# Which strain along [0001] under uniaxial stress gives Si3C (P3m1) the wanted Fermi velocity

We search for the strain along [0001] under uniaxial stress that brings the Fermi velocity of Si3C (P3m1) to 5.4 ×10⁵ m/s, allowing 0.1 ×10⁵ m/s, using TPSS in VASP. We can run the calculation at -0.5, 0, +0.5 and +1 %, but not at any other setting.

A first run at 0 % yields 5.1 ×10⁵ m/s.
This is too low, and one run does not show which way to go. A second run at +1 % gives 5.4 ×10⁵ m/s.
With this, the target is met and the search is complete.